For 10 crystals of space group P3m1 that contain sulfur, the maximum zone-centre phonon frequency without LO shift is computed candidate by candidate with PBE+D3(BJ) in GPAW until one reaches 454.9 cm⁻¹ within 9.0 cm⁻¹. From earlier calculations, the candidates have the following mean nearest-neighbour distances:

\begin{tabular}{lr}
\hline
candidate & mean nearest-neighbour distance (Å) \\
\hline
Al2SeS & 2.385 \\
HfSnSe2S2 & 2.610 \\
Hf2SeS3 & 2.563 \\
Zr2Se3S & 2.638 \\
In4TeSe2S & 2.674 \\
In4Te2SeS & 2.719 \\
Ga4SeS3 & 2.387 \\
Al4TeSe2S & 2.473 \\
Mo2TeSe2S & 2.520 \\
Ga4TeSe2S & 2.474 \\
\hline
\end{tabular}

Previous results for crystals of space group P3m1 that contain sulfur establish a tendency for the maximum zone-centre phonon frequency without LO shift to be lower where the mean nearest-neighbour distance is larger. The search makes use of this.

1. Initial candidate: Zr2Se3S, with 311.2 cm⁻¹.
2. The result is too low. Next is a crystal with a smaller mean nearest-neighbour distance: Al4TeSe2S, with 2.473 Å. It gives 461.2 cm⁻¹.

As this result lies within tolerance of the target value, this crystal is the one sought.